Finding the right pressure for a chosen lattice parameter c in Zn2TeS (P3m1)

Calculations with PET-MAD-S 1.6, run in UPET, are used here to find the pressure that brings the lattice parameter c of Zn2TeS (P3m1) to 6.6948 Å within 0.0020 Å. The search is confined to 0, 0.5, 1 and 1.5 GPa, as these are the only settings at which runs can be made.

The first run, at 0 GPa, gives 6.7104 Å. The result so far is too high, and physics points the way: pressure usually shortens the lattice parameters. Moving accordingly to 1 GPa gives 6.6781 Å.

A straight line through the last two runs reaches the target at about 0.48 GPa. The nearest available setting is 0.5 GPa, which gives 6.6940 Å. With that, the target of 6.6948 Å is met within the tolerance after three runs.